The task is to pick out, from 10 phosphorus-doped crystals, one with a gap between filled and empty levels of 1.438 eV within 0.070 eV. The candidates are calculated singly with HSE06 in the unnamed plane-wave code. Here is the change in volume per atom of every candidate, as found in earlier calculations.

```
candidate    crystal structure                     defect  change in volume (%)
Sr2Ca2BiSbO               I4mm  P-doped, cell of 35 atoms                -1.961
BaWO4                   I4_1/a  P-doped, cell of 24 atoms                 5.713
Mg3Nb6O11                P-3m1  P-doped, cell of 40 atoms                 2.977
LaCO                      C2/m  P-doped, cell of 24 atoms                 2.416
BiVO4                   I4_1/a  P-doped, cell of 24 atoms                 7.319
Nb2FePtSn2               I-42d  P-doped, cell of 24 atoms                -1.879
BaCu2O2               I4_1/amd  P-doped, cell of 30 atoms                 4.399
Li2O                      Pnma  P-doped, cell of 48 atoms                 7.913
ZnCd6Se3S4                 R3m  P-doped, cell of 42 atoms                 0.043
Ca2Ga2O5                  Ima2  P-doped, cell of 36 atoms                 6.937
```

For phosphorus-doped crystals, past results suggest that a larger gap between filled and empty levels usually comes with a larger change in volume per atom. We pick candidates with that in mind.

Our first calculation, for P-doped Mg3Nb6O11, gives 0.000 eV. The result is below the target, so the next pick has a larger change in volume per atom. That is P-doped Li2O, with 7.913 %, and it gives 1.668 eV. A straight line through the last two results puts the target at a change in volume per atom of about 7.232 %. Of the candidates left, P-doped BiVO4 comes closest, with 7.319 %, and it gives 2.970 eV. Contrary to the rule of thumb, P-doped BiVO4 took us further from the target. Clearly the change in volume per atom doesn't decide everything, and the search goes on. To bring the value down to the target, we chose a crystal with a smaller change in volume per atom, namely P-doped BaCu2O2 at 4.399 %. The result is 0.908 eV. Going by a linear estimate from the last two results, the target lies at a change in volume per atom of about 5.150 %. The best match left is P-doped BaWO4 at 5.713 %, giving 1.433 eV. That matches the target of 1.438 eV, so this crystal is our answer and the search is done.